Which of the crystals of space group Cm that contain nitrogen has the wanted Young's modulus

Among 9 crystals of space group Cm that contain nitrogen, we look for a Young's modulus of 299.63 GPa, within 10.00 GPa. Calculations with SevenNet-0 in SevenNet 0.13.0 test the candidates one after another.

Earlier calculations give the formation energy of each candidate. The table lists them.

| candidate | formation energy (eV/atom) |
|---|---|
| Ga7As2P3N2 | -0.240 |
| ZnIn4SiN6 | -0.188 |
| NbW2CN2 | -0.355 |
| WMo7N8 | -0.457 |
| HfTiN2 | -1.803 |
| YScAlInN4 | -1.089 |
| In6PN5 | 0.106 |
| AlGa9In2N12 | -0.468 |
| Al2Ga3InAs4N2 | -0.249 |

The choice is guided by earlier results. In crystals of space group Cm that contain nitrogen, a higher formation energy mostly comes with a lower Young's modulus.

Candidate one is AlGa9In2N12. Its calculated Young's modulus is 210.07 GPa.

This falls short. A lower formation energy should help, so YScAlInN4 is tried. Its formation energy is -1.089 eV/atom, its result 232.24 GPa.

Below target, so the search turns to a lower formation energy. HfTiN2 has -1.803 eV/atom and gives 293.78 GPa.

The result matches 299.63 GPa within the tolerance. The search among the crystals stops here.